This search varies the biaxial strain in the (100) plane for NbSnS4 (C2/m) until its density comes within 0.006 g/cm³ of 4.362 g/cm³. Each run uses PBE+D3(BJ) in VASP. Runs are possible only at 0, +0.8, +1.6 and +2.4 %.

Starting at 0 %, the calculation returns 4.479 g/cm³. The current result is too high. It is known that stretching a crystal usually lowers its density. This points to +0.8 %, which gives 4.439 g/cm³. A straight line through the last two runs reaches the target near +2.34 %. The nearest available setting is +2.4 %, which gives 4.363 g/cm³. The value falls within the tolerance. No further run is needed.

The table below lists all runs in the order in which they were made.

```
strain (%)  density (g/cm³)
0                     4.479
0.8                   4.439
2.4                   4.363
```